## Finding a target effective electron mass in crystals that contain gallium

The task is to find, among 8 crystals that contain gallium, a crystal with an effective electron mass of 0.131 mₑ, give or take 0.009 mₑ. We compute the candidates one by one with optB88-vdW in CP2K. Earlier calculations give the minimum direct gap of each candidate. They are listed below.

| candidate | minimum direct gap (eV) |
|---|---|
| GaAlAs2 (P-4m2) | 0.763 |
| ScGaN2 (P3m1) | 2.106 |
| GaAlSb2 (P-4m2) | 0.298 |
| MgGaInO4 (R3m) | 1.966 |
| YGaN2 (P-4m2) | 1.624 |
| Na2GaInS4 (I-4) | 2.000 |
| AlGa4N5 (R3m) | 1.787 |
| LiGaS2 (I-42d) | 2.735 |

Among crystals that contain gallium, minimum direct gap and effective electron mass mostly rise together: a larger minimum direct gap tends to mean a larger effective electron mass. This guides our choice.

We calculate MgGaInO4 first and get 0.229 mₑ.

This is too high, so we pick a crystal with a smaller minimum direct gap: YGaN2, at 1.624 eV. It gives 0.208 mₑ.

A line through the last two points suggests a minimum direct gap of roughly 0.370 eV. Among those left, GaAlSb2 is closest at 0.298 eV and gives 0.024 mₑ.

Below target. GaAlAs2 has a larger minimum direct gap, 0.763 eV, and gives 0.055 mₑ.

No crystal was found. The wanted minimum direct gap should fall between 0.763 eV and 1.624 eV, going by the results and the rule behind the search. None of the remaining candidates falls there. GaAlAs2 came closest, with 0.055 mₑ. The target was 0.131 mₑ.